# Biaxial strain in its plane required for a target electron affinity in BiSbTe3 (single layer)

For BiSbTe3 (single layer), the biaxial strain in its plane is varied until the electron affinity is within 0.020 eV of 3.938 eV. The runs use HSE06@PBE in GPAW. The calculations use geometries relaxed earlier with PBEsol. Results can be obtained for -0.75, 0, +0.75 and +1.5 %, and for no setting in between or beyond.

The initial run is at 0 %. It gives 4.082 eV. Too high so far. To find out which way to go, a second run is made at +0.75 %, with the result 4.210 eV. From a straight line through the two latest points, the target lies at about −0.84 %. At −0.75 %, the nearest setting, the result is 3.950 eV. The run at −0.75 % gives 3.950 eV, which meets the target of 3.938 eV after three runs.